### InSb (wurtzite): finding the thickness of a film with (10-10) faces that gives a wanted ionisation energy

At what thickness of a film with (10-10) faces does the ionisation energy of InSb (wurtzite) reach 4.415 eV, within 0.010 eV? Calculations with PW91 in GPAW were used to find out. The geometries used here come from an earlier relaxation with PBEsol, not with the method that produced the tabulated values. Bear in mind that we can only look at 4, 8, 12 and 15.9 Å, since those are the settings for which runs can be done here.

A first calculation at 4 Å yields 4.696 eV. The first run sat at one end of the available settings and its value came out too high. That leaves only the settings on one side, so the next run uses 8 Å, which gives 4.476 eV. The change went the right way but too little. Pushing on to 15.9 Å gives 4.384 eV. Since the runs at 8 Å and 15.9 Å bracket the target, we tried 12 Å, which lies between them, and obtained 4.418 eV. The search is finished: the result lies within the tolerance, reached in four runs.